# Finding the biaxial strain in the (010) plane that gives SiGe2Sn (Pmm2) the wanted density

What we want is the biaxial strain in the (010) plane at which SiGe2Sn (Pmm2) has a density of 4.94 g/cm³, give or take 0.01 g/cm³. To find it, we run PBEsol calculations in GPAW 26.7.0. Here the choice is fixed in advance: a run is possible at -3, -2, -1 and 0 % and at no other setting.

The first run, at -2 %, gives 5.00 g/cm³. Here is the reasoning. The value is too high, and stretching a crystal usually lowers its density. Following that, we pick 0 % and get 4.87 g/cm³. Put a straight line through the last two results and it crosses the target around -1.1 %. The closest setting on offer is -1 %, which gives 4.94 g/cm³. Close enough to 4.94 g/cm³, and the search ends after three runs.